I want the volume per atom of LuH2 (fluorite) to come to 9.870 Å³, within 0.020 Å³, and I search for the biaxial strain in the (001) plane that achieves this with PBEsol calculations in VASP 6.6.1. I can only run the calculations at -3, -2, -1 and 0 %, so the answer must be picked from these settings.

I begin with 0 %, which yields 10.188 Å³. The value so far is too high. Since stretching a crystal usually gives it more volume, I know which side to search on, and I try -1 % next. It gives 10.084 Å³. Drawing a straight line through the last two results, I expect the target near -3.1 %. I run the closest available setting, -3 %, and get 9.868 Å³. That is close enough to 9.870 Å³, and the search ends.